Calculations with PBEsol in SIESTA are used to identify which of 9 films that contain barium reaches an electron affinity of 1.643 eV, within 0.100 eV. The candidates are treated one at a time. All structures entered the calculations already relaxed, the relaxation having been done with r2SCAN.

Earlier calculations provide the band gap of each candidate, as listed below.

| candidate | crystal structure | film | band gap (eV) |
|---|---|---|---|
| BaRu2O6(11-20) | P-31m | 5.3 Å | 0.39 |
| BaSnS2(010) | P2_1/c | 6.0 Å | 2.07 |
| BaHfAs2(11-20) | R-3m | 4.0 Å | 0.95 |
| BaO2(110) | I4/mmm | 13.3 Å | 2.22 |
| BaMgC2O6(11-20) | R-3m | 10.1 Å | 3.83 |
| BaNiF4(010) | Cmc2_1 | 7.2 Å | 0.58 |
| BaZnF4(010) | Cmc2_1 | 21.8 Å | 4.86 |
| BaZrS3(100) | Pnma | 14.2 Å | 1.15 |
| Ba2FeBiO6(110) | Fm-3m | 8.7 Å | 0.31 |

For films that contain barium, earlier work suggests a general tendency: where the band gap is larger, the electron affinity is mostly smaller. The search makes use of this.

1. Beginning with Ba2FeBiO6(110), the electron affinity is found to be 4.101 eV.
2. Since the value is too high, the next candidate should have a larger band gap. BaO2(110), with 2.22 eV, gives 0.573 eV.
3. A linear estimate from the last two results gives a band gap of about 1.64 eV. BaSnS2(010) is nearest among those left. Its band gap is 2.07 eV, and it gives 1.685 eV.

With this value close to 1.643 eV, the search has found its crystal after three runs.